Finding the right strain along [111] under uniaxial stress for a chosen mean nearest-neighbour distance in TiAlMo6 (Pm-3)

At which strain along [111] under uniaxial stress does the mean nearest-neighbour distance of TiAlMo6 (Pm-3) reach 2.5603 Å, to within 0.0007 Å? Calculations with PBE in VASP 6.6.1 can answer that. Here the choice is restricted: a run can be set up at -3, -1.5, 0, +1.5 and +3 %, but nowhere else.

The search opens at +3 %, with a result of 2.5752 Å.

It is well established that stretching a crystal usually moves its atoms apart. Given that the current value is too high, 0 % is the natural next choice, and it yields 2.5745 Å.

The last step went the right way but not far enough, so the next run goes further, to -1.5 %. It gives 2.5673 Å.

A linear estimate puts the target at about -3.0 %. With -3 % as the closest available setting, the calculation returns 2.5607 Å.

With that, the target of 2.5603 Å is met within the tolerance after four runs.